This section looks for the biaxial strain in the (100) plane at which TaNbCN (P4/mmm) has a density of 11.01 g/cm³. A deviation of 0.03 g/cm³ is allowed. The calculations use PET-MAD-S 1.6 in UPET. Runs are possible only at the following settings: -2.4, -1.2, 0, +1.2 and +2.4 %.

At 0 %, the first run gives 11.32 g/cm³. So far the result is too high. Since stretching a crystal usually lowers its density, the next setting should be +1.2 %. The run with +1.2 % gives 11.17 g/cm³. The last two runs define a straight line. This line reaches the target at roughly +2.5 %. The run at the nearest setting, +2.4 %, gives 11.02 g/cm³. With 11.02 g/cm³, the run at +2.4 % is close enough to 11.01 g/cm³. This took three runs.

The table below lists all runs described above, in the order they were made.

```
strain (%)	density (g/cm³)
0	11.32
1.2	11.17
2.4	11.02
```